The question addressed here is what biaxial strain in the (001) plane gives InP (zinc blende) a maximum zone-centre phonon frequency without LO shift of 330.46 cm⁻¹, within 0.80 cm⁻¹. It is answered by a sequence of GFN1-xTB calculations in tblite 0.8.0. Calculations are available only at the following settings: -2, -1, 0, +1 and +2 %.

Starting at 0 %, the value obtained is 332.71 cm⁻¹. This is above the target. Since a single run does not show which direction to take, a second run is made at -1 %. It gives 338.35 cm⁻¹. Since the value moved away from the target, the next setting, +2 %, is chosen on the other side. The result is 324.71 cm⁻¹. A straight line through the last two runs reaches the target at about +0.7 %. The nearest available setting is +1 %, which gives 328.92 cm⁻¹. The search ends without a setting that satisfies the tolerance. The results for 0 % and +1 %, which are adjacent among the available settings, bracket the target of 330.46 cm⁻¹, yet both fall outside the tolerance. The nearest result is 328.92 cm⁻¹, at +1 %. A straight line between the two points meets the target at approximately +0.6 %.

A complete list of the runs, arranged in the order in which they were made, is given in the table below.

| strain (%) | max. phonon at Γ, no LO shift (cm⁻¹) |
|---|---|
| 0 | 332.71 |
| -1 | 338.35 |
| 2 | 324.71 |
| 1 | 328.92 |